Using PBE in CP2K, we calculate the mean nearest-neighbour distance of 10 crystals that contain silicon in sequence until one reaches 1.944 Å within 0.020 Å.

Each candidate's mean atomic mass, known in advance, is given in the table.

```
candidate      structure  mean atomic mass (u)
HfTiSiGe            Pmm2                  81.8
HfTaSi2             Immm                 103.9
Zn4Si3GeP8           P-4                  41.6
CoPdPt2Si8          R-3m                  65.0
Co3PdSi3Ge            Pm                  55.0
Si3Ge3SnC           Pmm2                  54.1
IrMoSi      half-Heusler                 105.4
Si3Ge3PbC            R3m                  65.2
Si5GeSnC5             Cm                  32.7
Si4GeSnC2           P3m1                  41.0
```

Among crystals that contain silicon, previous calculations indicate that those with a higher mean atomic mass tend to have a larger mean nearest-neighbour distance. The search uses this trend.

1. For Si3Ge3SnC, the first candidate, the mean nearest-neighbour distance comes out as 2.236 Å.
2. The value is too high. Next comes Si5GeSnC5, with a lower mean atomic mass of 32.7 u, giving 1.954 Å.

This is the crystal sought, and the search ends after two runs.